The question here is which of 10 crystals that contain zirconium has a band gap of 3.96 eV, within 0.20 eV. The band gap is calculated for one candidate at a time with LAK in VASP 6.6.1. The structures used here were relaxed beforehand with PBEsol, a separate method from the one used for the properties.

The mean atomic mass of every candidate is already known and is listed in the table below.

| candidate | mean atomic mass (u) |
|---|---|
| ZrHfO2 (P321) | 75 |
| YZrHf2 (P-6m2) | 134 |
| Zr2HfSiO8 (Amm2) | 43 |
| ZrHfGe2O8 (I-4) | 45 |
| Ca2ZrSnO6 (Amm2) | 39 |
| SrZrO3 (I4/mcm) | 45 |
| ZrHf3O8 (P-4m2) | 63 |
| ZrHfO4 (R-3m) | 56 |
| CaZrPd4Bi2 (R-3m) | 122 |
| ZrInCdNi2 (Cmmm) | 87 |

Since, among crystals that contain zirconium, the band gap has mostly been smaller where the mean atomic mass is higher, the workflow takes this into account when choosing the next candidate.

Beginning with YZrHf2, the workflow obtains a band gap of 0.00 eV.

The result falls short of the target, so the search moves to ZrInCdNi2, whose mean atomic mass of 87 u is lower. It gives 0.00 eV.

Since the result lies below the target, a crystal with a lower mean atomic mass is taken next: Ca2ZrSnO6, at 39 u, which gives 4.05 eV.

This crystal is therefore the one the search was looking for, and the search ends after three runs.